Finding the strain along [001] under uniaxial stress at which ZnSnPbSe4 (I-4) reached the band gap we wanted

What we set out to find was the strain along [001] under uniaxial stress that brought the band gap of ZnSnPbSe4 (I-4) to 0.815 eV within 0.005 eV, using r2SCAN+rVV10 calculations in the unnamed code. We did not relax the structures in these runs. That had been done beforehand with r2SCAN. Only the settings -2, -1, 0, +1 and +2 % are admissible for the calculations.

Our first try was at 0 %, which came out at 0.839 eV. Since the result was too high and one run said nothing about the direction, the next run went at -1 %. It came out at 0.814 eV. This was close enough to 0.815 eV, so no further runs were needed. Interpolating between the runs, we found that exactly 0.815 eV would have been reached at about -0.96 %.